Among 9 single layers, one with an ionisation energy of 5.911 eV within 0.050 eV is sought. LAK calculations in VASP, one candidate at a time. Geometries come from a relaxation with r2SCAN. From previous calculations, the candidates have the following band gaps:

| candidate | band gap (eV) |
|---|---|
| Pb3Bi2Sb4Te12 | 1.15 |
| CrClO | 1.88 |
| Mo2TeSe2S | 1.50 |
| MgAl2H8 | 5.39 |
| In4Te2SeS | 1.94 |
| CrPS4 | 1.68 |
| CrAsS4 | 1.02 |
| Ge3Sb2O9 | 4.83 |
| PbBi2Te4 | 1.44 |

Among single layers, those with a larger band gap have mostly had a higher ionisation energy in earlier results, which guides the search.

Pb3Bi2Sb4Te12 first. Its ionisation energy comes out as 5.199 eV. Below the target, so a larger band gap is tried next. In4Te2SeS, at 1.94 eV, gives 5.896 eV. Close enough to 5.911 eV, so this is the crystal sought.